**The work function of Zr4CN (Cmmm) as a function of thickness of a film with (010) faces**

At which thickness of a film with (010) faces does the work function of Zr4CN (Cmmm) reach 3.25 eV, within 0.01 eV? We answer this with PBEsol calculations in Quantum ESPRESSO. Only the settings 3.8, 7.7, 11.5 and 15.3 Å are available for runs.

Starting at 15.3 Å gives 3.22 eV.

The first result, taken at an end of the range, was too low. This leaves only one direction open. Running with 11.5 Å gives 3.23 eV.

Still on the same side of the target, we go on to 3.8 Å. This gives 3.49 eV.

The results at 3.8 Å and 11.5 Å lie on either side of the target. The run at 7.7 Å, between them, yields 3.25 eV.

The value is close enough to the target, so the search ends after four runs.